The target is a band gap of 0.36 eV for CaAlSiH (P3m1), with a tolerance of 0.01 eV. The setting varied is the biaxial strain in the (0001) plane. Each run uses revPBE+D3(BJ) in CP2K. The set of possible settings was limited to -3, -2, -1 and 0 %.

Run one is at -3 %, with a result of 0.41 eV.

Since the first setting lies at one end of the range, a result that is too high leaves only one side open. The search moves to -1 %. This run gives 0.33 eV.

The last two runs suggest, on a straight line, a setting of about -1.7 %. The closest available choice is -2 %, which gives 0.36 eV.

This value meets the target of 0.36 eV within the tolerance. The search is complete.